**Finding the biaxial strain in the (001) plane that gives Sr2Ti3PbO9 (P4/mmm) a prescribed volume per atom**

Calculations with PBE in VASP 6.6.1 are used to determine the biaxial strain in the (001) plane at which the volume per atom of Sr2Ti3PbO9 (P4/mmm) equals 12.48 Å³, within 0.02 Å³. It is assumed that runs are possible at -1, -0.5, 0, +0.5 and +1 % and at no other settings.

First, the calculation is carried out at +0.5 %. The result is 12.41 Å³. The next setting is fixed by the observation that stretching a crystal usually gives it more volume. As the present value is too low, the run is made at +1 %. It gives 12.49 Å³. The target of 12.48 Å³ is thus met within the tolerance, and the search is complete after two runs. From interpolation between the runs, the setting for exactly 12.48 Å³ is estimated to be about +0.938 %.